Among 12 films that contain phosphorus, the target is a minimum direct gap of 0.893 eV to within 0.030 eV. Calculations use PBEsol in VASP and treat one candidate at a time. The table below lists the mean nearest-neighbour distance of every candidate, taken from earlier calculations.

```
candidate         crystal structure                     film  mean nearest-neighbour distance (Å)
In2AsP(110)                   I-42d                    8.4 Å                                2.551
GaAlP2(11-20)                     –    8 Å, P at the surface                                2.332
Al4SbAs2P(010)                   Cm                    8.1 Å                                2.424
Al2SbP(11-20)                  P3m1                    6.1 Å                                2.418
B3AsP2(110)                       –  10 Å, As at the surface                                1.935
AlGa2SbP2(11-20)                  –   8 Å, Sb at the surface                                2.388
AlIn2AsP2(010)                   Cm                    6.2 Å                                2.434
In2SbP(11-20)                   R3m                    8.8 Å                                2.605
Al2InP3(100)                   Imm2                    7.9 Å                                2.370
BiPO4(001)                     Cmcm                    7.2 Å                                1.673
GaIn2As2P(11-20)               P3m1                    8.3 Å                                2.488
Al5Sb2P3(100)                 I-4m2                    4.1 Å                                2.370
```

The search draws on a trend seen earlier for films that contain phosphorus: a larger mean nearest-neighbour distance mostly comes with a smaller minimum direct gap.

First, AlGa2SbP2(11-20) is calculated. Its minimum direct gap is 1.165 eV.

To bring the value down, GaIn2As2P(11-20) is chosen for its larger mean nearest-neighbour distance of 2.488 Å. It yields 1.084 eV.

Above target, so the search moves to In2AsP(110), with a larger mean nearest-neighbour distance (2.551 Å), and obtains 1.050 eV.

Since the value is above the target, the next candidate has a larger mean nearest-neighbour distance: In2SbP(11-20) at 2.605 Å, giving 0.912 eV.

This crystal meets the target of 0.893 eV, and the search stops here.